To find the pressure at which HfO2 (fluorite) attains a minimum optical phonon frequency of 274 cm⁻¹, within 2 cm⁻¹, we performed a series of PBE calculations with Quantum ESPRESSO 7.5. Since runs are possible only at 0, 4, 8 and 12 GPa, the answer is restricted to these values.

The first calculation, at 0 GPa, gives 231 cm⁻¹. With the first run at the edge of the range giving too low a value, the search could continue in one direction only, and the run at 8 GPa then gave 262 cm⁻¹. A straight line through the last two results reaches the target at about 11.1 GPa. The nearest available setting is 12 GPa, which gives 274 cm⁻¹. This is close enough to the target of 274 cm⁻¹ to fall within the tolerance, which ended the search.

For completeness, every run discussed in this section is collected in the following table, arranged in the order in which it was carried out.

| pressure (GPa) | min. optical phonon at Γ (cm⁻¹) |
|---|---|
| 0 | 231 |
| 8 | 262 |
| 12 | 274 |